The goal was to identify which of 16 crystals that contain aluminium has a band gap of 1.303 eV to within 0.100 eV. For this purpose, the band gap was calculated with vdW-DF-cx in SIESTA 5.4.2, one candidate after another. The crystal structures used in these calculations had been relaxed beforehand with PBE. The table below gives the known mean atomic mass for every candidate.

| candidate | mean atomic mass (u) |
|---|---|
| Al5Ni2Cu2Ir (Cm) | 57.16 |
| AlGa6Sb7 (R3m) | 92.69 |
| Al7SbAs3P3 (P1) | 44.88 |
| AlGa5N6 (P31m) | 38.30 |
| Ga3AlN4 (Pc) | 36.52 |
| Sr4TaAlO8 (C2/m) | 49.03 |
| AlIn5N6 (P31m) | 57.09 |
| Cr4AlCuS8 (F-43m) | 39.64 |
| AlInCdO4 (Imma) | 45.46 |
| AlBN2 (P3m1) | 16.45 |
| NbAlWN3 (P-62m) | 57.62 |
| Al7As4P3 (C2) | 41.53 |
| MgAl4 (I4/mmm) | 26.45 |
| Al4SbAs2P (Amm2) | 51.31 |
| AlCu2Ir (Cmmm) | 86.57 |
| Sr4VAlO8 (C2/m) | 39.74 |

Earlier results for crystals that contain aluminium link a higher mean atomic mass to a smaller band gap in most cases, and this tendency served as a guide in choosing among them.

The first candidate, Al5Ni2Cu2Ir, gives a band gap of 0.000 eV.

As the value lies below the target, the search continued with Ga3AlN4, which has a lower mean atomic mass of 36.52 u and gives 2.284 eV.

A straight line through the last two results puts the target at a mean atomic mass of about 45.39 u. Of those left, AlInCdO4 comes nearest (45.46 u), and it gives 1.347 eV.

The crystal thus meets the target of 1.303 eV within the tolerance and is the one the search was aimed at.